The aim is to find the strain along [010] under uniaxial stress at which Bi2S3 (Pnma) has a minimum direct gap of 1.18 eV, within 0.01 eV. The runs were made with LDA in VASP. Structural relaxation had been done earlier, with PBE+D3(BJ). For this question the available settings are -2, -1, 0, +1 and +2 %. No other values can be computed.

A first run is made at 0 %. It gives 1.16 eV.

The value is too low, but one run alone does not show the direction. A run at +2 % follows and gives 1.08 eV.

The last step went the wrong way, so the next run is at -1 %, on the other side. It gives 1.18 eV.

The result lies within the tolerance, and the search stops here.